Which of 9 crystals of four elements has a formation energy of -1.30 eV/atom, within 0.10 eV/atom? To find out, we calculate the formation energy of one candidate after another with WC in SIESTA 5.4.2. For all candidates, the mean atomic mass is known in advance. The values are as follows.

| candidate | structure | mean atomic mass (u) |
|---|---|---|
| Ge4SnTe4S | R3m | 95.2 |
| Al4In2As3P3 | Cm | 54.6 |
| ZrHf2SiO8 | Pm | 50.4 |
| SiGe2SnO8 | Imm2 | 35.0 |
| Lu2ScAlO6 | C2/m | 51.8 |
| MgCu2SeS2 | I-4m2 | 49.1 |
| Ca6SbAsN2 | Fm-3m | 46.5 |
| GaInSbAs | Pmm2 | 95.3 |
| AlInSbAs | Pm | 84.6 |

Earlier results for crystals of four elements show that those with a higher mean atomic mass mostly have a higher formation energy. This guides the choice of the next candidate.

We start with AlInSbAs, which gives -0.19 eV/atom. To bring the value down, we go to a lower mean atomic mass. The candidate Al4In2As3P3, at 54.6 u, gives -0.41 eV/atom. That is above the target, so we choose SiGe2SnO8, whose mean atomic mass of 35.0 u is lower. It gives -1.83 eV/atom. Following a straight line through the last two results, the target should lie near a mean atomic mass of 42.3 u. The closest remaining candidate, Ca6SbAsN2 at 46.5 u, gives -1.33 eV/atom. It matches the target of -1.30 eV/atom within the tolerance, and the search stops after four runs.